**Tuning the mean nearest-neighbour distance of ZrTe (Pnma) through the strain along [100] under uniaxial stress**

This search looks for the strain along [100] under uniaxial stress at which the mean nearest-neighbour distance of ZrTe (Pnma) equals 2.896 Å, with a tolerance of 0.001 Å. The calculations are done with PET-MAD-S 1.6 in UPET. No setting other than -0.5, 0, +0.5 and +1 % is available for a run.

The first run, at 0 %, gives 2.891 Å. So far the result is too low. It is known that stretching a crystal usually moves its atoms apart. The search therefore moves to +1 %, which gives 2.899 Å. The last two runs, joined by a straight line, meet the target near +0.62 %. Of the available settings, +0.5 % is closest. It gives 2.895 Å. The search ends here, after three runs. The result is within the tolerance.